Here the question is which of 11 crystals of four elements reaches a mean nearest-neighbour distance of 2.4934 Å, give or take 0.0200 Å. The mean nearest-neighbour distance is computed for one candidate at a time, with PET-OMAD-S+D3(BJ) in UPET 0.3.1. The mean atomic mass of each candidate is already known and is listed below.

| candidate | mean atomic mass (u) |
|---|---|
| Zn5HgTe3Se3 (P3m1) | 96 |
| BaSrHf2O6 (P4/mmm) | 68 |
| Cs2VAgO4 (Cmc2_1) | 61 |
| WMoTe3S (Pmn2_1) | 116 |
| NaVSeS (P-6m2) | 46 |
| ZnCu2SiSe4 (I-42m) | 67 |
| KYCd2Cl8 (Cm) | 53 |
| YScInN3 (Imm2) | 48 |
| AlGaInN3 (Cm) | 42 |
| Y2Sc4GaN7 (I4mm) | 38 |
| AlGa3As3P (Amm2) | 61 |

The choice is guided by earlier results for crystals of four elements, in which a higher mean atomic mass mostly goes with a larger mean nearest-neighbour distance.

The search begins with Cs2VAgO4, for which the mean nearest-neighbour distance is 2.0800 Å. This is too low, so we move to a crystal with a higher mean atomic mass: WMoTe3S, with 116 u. It gives 2.5981 Å. A linear estimate from the last two results places the target near a mean atomic mass of 105 u. The nearest remaining candidate is Zn5HgTe3Se3 (96 u), which yields 2.4935 Å. This crystal meets the target within the tolerance, and no further candidates need to be checked.